Search among crystals of two elements for a target minimum direct gap

The target was a minimum direct gap of 2.332 eV, within 0.200 eV, among 12 crystals of two elements. Calculations used PBEsol in GPAW, one candidate at a time. Before these calculations, the structures were relaxed with r2SCAN.

For all candidates, the mean atomic mass was known beforehand:

```
candidate       mean atomic mass (u)
SiSe2 (C222_1)                    62
SiO2 (rutile)                     20
BeO (P4_2/mnm)                    13
Ga2O3 (Pbcn)                      37
Nb2O5 (C2/m)                      38
InBr (Cmcm)                       97
AlP (P4_2/mnm)                    29
GeO2 (P6_222)                     35
Si5Sn3 (P-43m)                    62
Si7Sn (Amm2)                      39
HgSe (P3_121)                    140
CaC2 (I4/mmm)                     21
```

Earlier data on crystals of two elements linked a higher mean atomic mass with a smaller minimum direct gap in most cases. This relation, limited to crystals of two elements, directed the search.

For Ga2O3, the first candidate, the result was 2.554 eV. Above target, so the search moved to a higher mean atomic mass: Nb2O5 (38 u) gave 2.408 eV. This crystal met the target, so the search stopped here.